The aim is to find the biaxial strain in the (100) plane that brings the density of Ba2TiSnO6 (P4/mmm) to 6.72 g/cm³, to within 0.01 g/cm³. Calculations use r2SCAN in the unnamed plane-wave code. Only the settings -2.4, -1.6, -0.8 and 0 % are available for runs.

A first run at 0 % returns 6.64 g/cm³. The value so far is too low. Since stretching a crystal usually lowers its density, the next run uses -1.6 %, which gives 6.78 g/cm³. Next, a linear estimate: about -0.91 %. The nearest available setting is -0.8 %, and it gives 6.71 g/cm³. The target of 6.72 g/cm³ is thus met within the tolerance after three runs.

For reference, all runs appear in the following table in order of execution.

| strain (%) | density (g/cm³) |
|---|---|
| 0 | 6.64 |
| -1.6 | 6.78 |
| -0.8 | 6.71 |